The search concerns 11 crystals that contain boron, and the goal is an effective electron mass of 0.316 mₑ, within 0.020 mₑ. With PBE in Quantum ESPRESSO 7.5, the candidates are calculated one at a time. For every candidate the band gap is already known from earlier calculations. The table below collects these values.

```
candidate       structure  band gap (eV)
Na2ZrAlBO6            R3m           3.03
Al5BP6                 Cm           1.08
ScAl2BN4             P3m1           2.37
BPC2               P222_1           0.79
Na2Li2B2O5             P1           4.09
SrLiB3S6               Cc           2.89
SnPbB2O6              R-3           3.14
GaBP2                P3m1           0.37
Ba3CaMg2B3O9F3         R3           4.01
AlGaBN3            C222_1           3.01
AlBO3                R-3c           5.86
```

For crystals that contain boron, earlier results link a larger band gap to a larger effective electron mass in most cases. The choice of the next candidate follows this rule. The search starts with Al5BP6. Its effective electron mass is 0.402 mₑ. The result lies above the target. The next candidate therefore has a smaller band gap, namely BPC2 at 0.79 eV, and gives 0.410 mₑ. With BPC2, the result departs from the target rather than approaching it. This shows that the band gap is not all that matters, and the search continues. Since the value exceeds the target, the search moves to GaBP2, whose band gap of 0.37 eV is smaller. Its result is 0.324 mₑ. This crystal is the one sought, and the search ends after three runs.